**Solution sheet: shear strain between [11-20] and [1-100] and the mean nearest-neighbour distance of ZnS (R3m)**

For ZnS (R3m), the mean nearest-neighbour distance should be 2.3262 Å, within 0.0007 Å. Which shear strain between [11-20] and [1-100] gives this? Stillinger-Weber calculations in LAMMPS are used to find out. The available settings are 0, +2.25, +4.5 and +6.75 %, and no others.

We begin at 0 % and get 2.3407 Å. The first run sat at an end of the range. Its value was too high. So only the settings on one side are left. We try +4.5 % next and get 2.3303 Å. A straight line through the last two runs reaches the target at about +6.3 %. The nearest available setting is +6.75 %. It gives 2.3263 Å. The value lies within the tolerance, so we stop.